Determination of the share of Zr replaced by Ti that gives Zr3HfO8 (I-42m) a specified lattice parameter a

The question considered here is the share of Zr replaced by Ti at which Zr3HfO8 (I-42m) attains a lattice parameter a of 4.9730 Å, with a tolerance of 0.0100 Å. Calculations with PBEsol, carried out in VASP 6.6.1, are used to answer it. Calculations are available only at 0, 33.3, 66.7 and 100 %.

The first run, at 0 %, gives 5.0602 Å.

A value that is too high at the very edge of the range leaves only one direction open. Accordingly, 33.3 % is tried next, with a result of 5.0105 Å.

A straight line through the last two runs reaches the target at about 58 %. The nearest available setting lies at 66.7 %, where the result is 4.9368 Å.

No available setting meets the target. The results for the adjacent settings 33.3 % and 66.7 % bracket 4.9730 Å, yet both fall outside the tolerance. The nearest result is that of 66.7 %, namely 4.9368 Å, and a straight line between the two results reaches the target at roughly 50 %.